Biaxial strain in the (001) plane required for a target minimum optical phonon frequency in HfO2 (P4_2/nmc)

The question here is at which biaxial strain in the (001) plane the minimum optical phonon frequency of HfO2 (P4_2/nmc) reaches 100.1 cm⁻¹, within 3.0 cm⁻¹. Calculations with PET-OMAD-S in UPET 0.3.1 are used to answer it. The available settings are limited to -3, -2, -1 and 0 %, and no runs are possible between or beyond them.

Starting at 0 %, the calculation gives 90.2 cm⁻¹. The starting setting sat at the edge of what is available, and the value it produced is too low. That leaves only settings on one side. Running -1 % next gives 105.6 cm⁻¹. Between -1 % and 0 %, two adjacent settings, the result passes through 100.1 cm⁻¹, yet neither setting lands within the tolerance. The closest result is 105.6 cm⁻¹, from -1 %. A linear estimate places 100.1 cm⁻¹ at roughly -0.6 %.